**Looking through crystals of space group I4/mmm that contain oxygen for a given density**

Goal: a density of 7.2 g/cm³, within 0.1 g/cm³, among 8 crystals of space group I4/mmm that contain oxygen. The density comes from MACE-MPA-0 calculations in MACE, one candidate at a time. For all candidates the mean atomic mass is known in advance:

| candidate | mean atomic mass (u) |
|---|---|
| Gd2SeO2 | 85.09 |
| Nb2PbAs2O9 | 49.06 |
| In2TeO2 | 77.85 |
| Zr2HfO6 | 50.77 |
| K4Br2O | 47.46 |
| Hf3Ti2O10 | 52.75 |
| MgZn2O3 | 33.84 |
| RbCuO | 55.00 |

The choice is guided by earlier results for crystals of space group I4/mmm that contain oxygen. In these, crystals with a higher mean atomic mass mostly also have a higher density.

1. I start with K4Br2O, which gives 2.4 g/cm³.
2. Below target. The next choice is Gd2SeO2, with a higher mean atomic mass of 85.09 u, giving 7.6 g/cm³.
3. A straight line through the last two results puts the target at a mean atomic mass of about 82.20 u. Of those left, In2TeO2 comes nearest (77.85 u). It gives 7.2 g/cm³.

The search is complete after three runs, since this crystal is the one that was looked for.